Biaxial strain in the (11-20) plane needed for a given density in InAlN2 (P3m1)

Which biaxial strain in the (11-20) plane gives InAlN2 (P3m1) a density of 5.34 g/cm³, within 0.01 g/cm³? Runs with PET-OMat-S in UPET settle it. The available settings are -2, -1, 0, +1 and +2 %, and no others can be run.

A run at 0 % yields 5.32 g/cm³. So far the result is too low. Because stretching a crystal usually lowers its density, the search moves to -1 %, which gives 5.39 g/cm³. No available setting reaches 5.34 g/cm³ within the tolerance. The results for -1 % and 0 %, which are neighbours, enclose it. Of these, 0 % is closer, giving 5.32 g/cm³. Drawing a straight line between them, the target is met near -0.3 %.